This section searches 10 crystals of space group P-43m for one whose minimum optical phonon frequency is 65.4 cm⁻¹, within 3.0 cm⁻¹. Each candidate is calculated in turn with HSE06 in the unnamed code. Values of the mean nearest-neighbour distance for all candidates come from earlier calculations and are shown here.

```
candidate    mean nearest-neighbour distance (Å)
Mg3BeTe4                                    2.60
In7Au4Sb                                    2.86
Hf4PdPt3Ge4                                 2.65
Mg3HgTe4                                    2.80
GaIn3N4                                     2.04
AlIn3N4                                     2.01
In7Au4Sn                                    2.85
In7CuAu4                                    2.80
BeCu3Te4                                    2.45
Mg3ZnTe4                                    2.73
```

Since earlier results for crystals of space group P-43m show that those with a larger mean nearest-neighbour distance mostly have a lower minimum optical phonon frequency, the mean nearest-neighbour distance of each candidate offered a guide to where its minimum optical phonon frequency would lie.

The first candidate is In7Au4Sb, and its minimum optical phonon frequency comes out as 50.1 cm⁻¹. With the value too low, a candidate with a smaller mean nearest-neighbour distance follows. Mg3ZnTe4, whose mean nearest-neighbour distance is 2.73 Å, gives 57.6 cm⁻¹. A straight line through the last two results puts the target at a mean nearest-neighbour distance of about 2.59 Å. Of the candidates left, Mg3BeTe4 comes nearest (2.60 Å), and it gives 60.2 cm⁻¹. This is too low, so a crystal with a smaller mean nearest-neighbour distance is next: GaIn3N4, whose mean nearest-neighbour distance is 2.04 Å. It gives 125.9 cm⁻¹. This is above the target, and BeCu3Te4 is chosen next for its larger mean nearest-neighbour distance of 2.45 Å. It yields 63.3 cm⁻¹. With this, the search has found the crystal it was looking for after five runs.